The question is which of 11 point defects in crystals that contain oxygen has a change in volume per atom of 2.276 %, within 0.300 %. The change in volume per atom is calculated with BEEF-vdW in VASP, one candidate at a time.

Previously calculated values of the distance to the site's neighbours are shown below. Each row is one candidate.

| candidate | crystal structure | defect | mean distance to neighbours (Å) |
|---|---|---|---|
| MgO | rock salt | Se-doped, cell of 54 atoms | 2.3209 |
| IrO2 | P4_2/mnm | P-doped, cell of 24 atoms | 1.7834 |
| SnO2 | Pbcn | Br-doped, cell of 24 atoms | 2.5582 |
| SrTiO3 | I4/mcm | Pb-doped, cell of 40 atoms | 2.1386 |
| WO3 | P4/nmm | 12.5% Bi | 2.0877 |
| Ba3SiO5 | I4/mcm | Se-doped, cell of 36 atoms | 2.2534 |
| HfO2 | Pca2_1 | 6.25% Y | 2.2946 |
| ZnO | wurtzite | Te-doped, cell of 36 atoms | 2.3684 |
| SrRu2O6 | P-31m | N-doped, cell of 27 atoms | 1.8202 |
| LiTaO3 | R3c | 25% Ga | 2.0072 |
| GaInO3 | P6_3/mmc | Ni-doped, cell of 40 atoms | 1.9535 |

Candidates are chosen with one trend in mind. In earlier results for point defects in crystals that contain oxygen, those with a larger distance to the site's neighbours mostly show a larger change in volume per atom.

The first crystal tried is Se-doped Ba3SiO5, with a change in volume per atom of 6.065 %. This is too high. So a crystal with a smaller distance to the site's neighbours is next: Ni-doped GaInO3, with 1.9535 Å. It gives -0.250 %. A straight line through the last two results puts the target at a distance to the site's neighbours of about 2.0735 Å. Of the crystals left, WO3 with 12.5% Bi comes nearest, with 2.0877 Å. It gives 2.202 %. This crystal reaches 2.276 % within the tolerance. The search stops here.